The question is which share of Zr replaced by Ti gives ZrC (rock salt) a longitudinal speed of sound of 9.51 km/s, within 0.09 km/s. It was answered by calculations with PBEsol in VASP. Calculations are available only at the following settings: 0, 25, 50, 75 and 100 %.

Starting from 0 %, the first result is 8.30 km/s. The first run sat at one end of the available settings and its value came out too low. That leaves only the settings on one side, so the next run uses 25 %, which gives 8.57 km/s.

The change went the right way but too little. Pushing on to 50 % gives 8.95 km/s. The direction was right, but the step fell short. The next run, at 75 %, gives 9.46 km/s. That is close enough to the target of 9.51 km/s, and the search ends.